### Screening of crystals of space group Immm for a target longitudinal speed of sound

The aim of this search is to identify, among 13 crystals of space group Immm, one whose longitudinal speed of sound equals 5.612 km/s to within 0.200 km/s. Each candidate was calculated individually with UPET 0.3.1 at the PET-MAD-S 1.6 level. The following table gives the known mean atomic mass for every candidate.

```
candidate    mean atomic mass (u)
AlGa2N3                     34.74
W3MoSi8                     72.68
Hf3CN2                      95.92
Ti2NbN3                     38.44
ZrHf4C5                     86.52
NbV2C3                      38.47
ZrHfB4                      52.16
TiV2C3                      30.96
HfTi2CN2                    52.37
Li4AgBr2Cl3                 40.18
AlRu3                       82.55
Al2Pb                       87.05
CuAgAu2Sn2                 133.80
```

For crystals of space group Immm, earlier calculations indicate that the longitudinal speed of sound is mostly lower where the mean atomic mass is higher. This relation informed the order in which candidates were examined.

We began with NbV2C3, obtaining a longitudinal speed of sound of 8.245 km/s.

Being above the target, this result points to a higher mean atomic mass. AlRu3, with 82.55 u, was therefore calculated next and gives 6.359 km/s.

A straight line through the last two results puts the target at a mean atomic mass of about 100.01 u. Of the remaining candidates, Hf3CN2 comes closest (95.92 u), and it gives 5.705 km/s.

This crystal is therefore the one sought, and the search ends here.